Goal: a density of states near the Fermi level of 0.938 states/eV per atom, within 0.030 states/eV per atom, among 14 crystals that contain nickel. Candidates are run singly with r2SCAN+SOC in the unnamed code. Earlier calculations provide the following mean nearest-neighbour distances for the candidates.

| candidate | structure | mean nearest-neighbour distance (Å) |
|---|---|---|
| Zr2Ni | I4/mcm | 2.71 |
| Ni3Sb | P6_3/mmc | 2.57 |
| NiGe | Pnma | 2.32 |
| NiSe2 | Pnnm | 2.44 |
| NiIrSi2 | Pmc2_1 | 2.33 |
| NiBi | NiAs type | 2.67 |
| SrNi2Ge2 | I4/mmm | 2.54 |
| In2Ni3Sn | P6/mmm | 2.61 |
| HfTi2NiSi4 | Pm | 2.41 |
| Ti2Ni | I4/mcm | 2.53 |
| CoNiSi2 | Pmc2_1 | 2.26 |
| NiPdSi2 | Pmc2_1 | 2.33 |
| BaZn2Ni | R3m | 2.64 |
| Ni3Si | P6_3/mmc | 2.43 |

The choice is guided by earlier results for crystals that contain nickel: where the mean nearest-neighbour distance is larger, the density of states near the Fermi level is mostly higher as well. NiPdSi2 is calculated first and gives 0.237 states/eV per atom. The result is below target. Next is NiBi, with a larger mean nearest-neighbour distance of 2.67 Å, giving 0.664 states/eV per atom. Zr2Ni follows, chosen for its larger mean nearest-neighbour distance of 2.71 Å. Result: 0.942 states/eV per atom. That meets the target within the tolerance. This crystal is the one sought, and the search ends here.